Which biaxial strain in its plane brings the film height of Hf2Sn2TeSe4S3 (single layer) to 3.481 Å, give or take 0.008 Å? The answer comes from PBEsol calculations in SIESTA. Results are available for -2, -1, 0, +1 and +2 %, and nowhere in between.

First, at 0 %: 3.457 Å.

Too low so far. A single point cannot tell which way the value moves, so another run is made at -2 %, giving 3.535 Å.

Drawing a straight line through the last two results puts the target near -0.6 %. The closest setting on offer, -1 %, gives 3.497 Å.

Although the target of 3.481 Å lies between the results for -1 % and 0 %, no available setting reaches it within the tolerance. These two settings are neighbours. The closest result belongs to -1 %, at 3.497 Å, and interpolating linearly gives about -0.6 % for the target.